Out of 12 crystals that contain zinc, which one has a minimum direct gap of 1.83 eV (within 0.20 eV)? To find out, we calculated the minimum direct gap for the candidates one after the other, using r2SCAN in GPAW. To guide the search, the table shows the known mean atomic mass of each candidate.

```
candidate    structure  mean atomic mass (u)
BaZnF4          Cmc2_1                  46.5
ZnCd3Te4            Cm                 114.1
MgZnCd2O4       Cmc2_1                  47.3
Zn5PbTe6          P3m1                 108.3
Cu2ZnSnS4        I-42m                  54.9
Mg3ZnCd2Te6         Cm                  94.1
MgZnCd4S6         P3m1                  61.0
Zn5SeS4           Imm2                  53.4
CaZnC2O6           R-3                  22.5
Zn3Hg3Te5S        P3m1                 122.3
Mg5ZnTe6          P31m                  79.4
Zn5HgTe3S3        P3m1                  83.9
```

For crystals that contain zinc, a higher mean atomic mass usually goes along with a smaller minimum direct gap, based on earlier results. This helped us choose the next candidate.

For ZnCd3Te4, our first candidate, we get a minimum direct gap of 1.22 eV. The value is below the target, so we picked Zn5PbTe6, which has a lower mean atomic mass (108.3 u). Its result is 1.39 eV. Since this is too low, the next candidate should have a lower mean atomic mass. We chose Mg3ZnCd2Te6 (94.1 u) and got 1.86 eV. So the answer is Mg3ZnCd2Te6, with a value of 1.86 eV. Getting there took three runs.